We seek the pressure at which SiC (P6_3mc) has a volume per atom of 9.94 Å³, within 0.02 Å³. The answer comes from PBEsol calculations in Quantum ESPRESSO. The calculations can be done at 0, 3, 6 and 9 GPa only.

We start at 6 GPa. The result is 10.07 Å³.

The value so far is too high. It is known that pressure lowers the volume per atom. The next run therefore used 9 GPa and gave 9.95 Å³. This meets the target of 9.94 Å³ within the tolerance. The search ends after two runs.